**Adjusting the share of W replaced by Co to set the volume per atom of TaWMo (P3m1)**

To determine at which share of W replaced by Co the volume per atom of TaWMo (P3m1) comes to 15.170 Å³ (within 0.070 Å³), we performed a series of PBE calculations with VASP. Runs can be carried out only at 0, 33.3, 66.7 and 100 %, with no intermediate settings.

We began at 0 %, which yields 16.614 Å³. With the first run placed at one end of the range of settings and its result too high, all remaining candidates lie on a single side. Among them, 66.7 % comes next, and it gives 15.667 Å³.

The last step went in the right direction but not far enough, so we continued further to 100 %, which gives 15.178 Å³. This agrees with the target of 15.170 Å³ within the tolerance, and the search therefore ends here.